**Transverse strain of TiSi (Cmmm) as a function of strain along [010] under uniaxial stress**

We want the strain along [010] under uniaxial stress at which TiSi (Cmmm) has a transverse strain of -0.35 %, to within 0.10 %. The runs below use PET-OMAD-S in UPET. For this question, the choice is limited to -3, -1.5, +1.5 and +3 %, since those are the only settings at which runs are possible.

The first run, at -1.5 %, gives 0.78 %. The current value is too high, and a crystal that is stretched in one direction usually shrinks across it. This points to +1.5 % as the next setting. The run gives -0.35 %. That meets the target within the tolerance, which ends the search after two runs.